The mean nearest-neighbour distance of crystals of space group P-4m2: picking a crystal that meets a target

We are looking for a mean nearest-neighbour distance of 2.247 Å, within 0.050 Å, among 13 crystals of space group P-4m2. The mean nearest-neighbour distance is calculated for one crystal at a time, with PBE in VASP 6.6.1.

We already know the mean atomic mass of every candidate, as listed below.

```
candidate,mean atomic mass (u)
Ga2SbN,68.80
La2FeMoSi2,80.96
Ge3Pb,106.27
Ba3Sr3Ge2S2,88.42
TiTaO4,48.80
ZrTiO4,33.85
ZrSnSe4,87.64
Ba3Sr3Pb2S2,115.34
MnFe3CoPd3,75.08
LiMg2In2Ni3,57.66
Hf3NbS8,73.74
YTaN2F2,55.98
Cs2Sr2Br3Cl3,78.71
```

To choose the next candidate, we use a trend from earlier results for crystals of space group P-4m2: where the mean atomic mass is higher, the mean nearest-neighbour distance is mostly larger too.

1. We start with YTaN2F2, which gives 2.102 Å.
2. Being below the target, the result points to a higher mean atomic mass. For Ga2SbN (mean atomic mass 68.80 u), the calculation gave 2.226 Å.

This crystal meets the target, and we have found it after two runs.